## Selecting among crystals of space group C2/m that contain sulfur by maximum zone-centre phonon frequency without LO shift

The search covers 13 crystals of space group C2/m that contain sulfur for a maximum zone-centre phonon frequency without LO shift of 525 cm⁻¹ ± 9 cm⁻¹. Each candidate is calculated separately with rVV10 in the unnamed code.

Earlier calculations give the mean nearest-neighbour distance for each candidate:

| candidate | mean nearest-neighbour distance (Å) |
|---|---|
| PtSnSe2S2 | 2.5297 |
| Nb2Sn3S10 | 2.5002 |
| AsS2 | 2.2273 |
| InSbS | 2.6790 |
| GeSnBi4S8 | 2.7804 |
| GaS | 2.3777 |
| PS2 | 2.1223 |
| NiSbS3 | 2.3889 |
| Nb2PdSe2S4 | 2.4654 |
| MnPS3 | 2.1726 |
| BiS2 | 2.4854 |
| ZrPtS4 | 2.4873 |
| As2S3 | 2.3882 |

Earlier results for crystals of space group C2/m that contain sulfur mostly pair a larger mean nearest-neighbour distance with a lower maximum zone-centre phonon frequency without LO shift. The next candidate is chosen on that basis.

1. First run: BiS2, giving 457 cm⁻¹.
2. GaS follows, chosen for its smaller mean nearest-neighbour distance of 2.3777 Å. Result: 350 cm⁻¹.
3. GaS shifted the value the wrong way. Mean nearest-neighbour distance does not account for everything here. MnPS3 follows, chosen for its smaller mean nearest-neighbour distance of 2.1726 Å. Result: 526 cm⁻¹.

That meets the target within the tolerance. This crystal is the one sought, and the search ends here.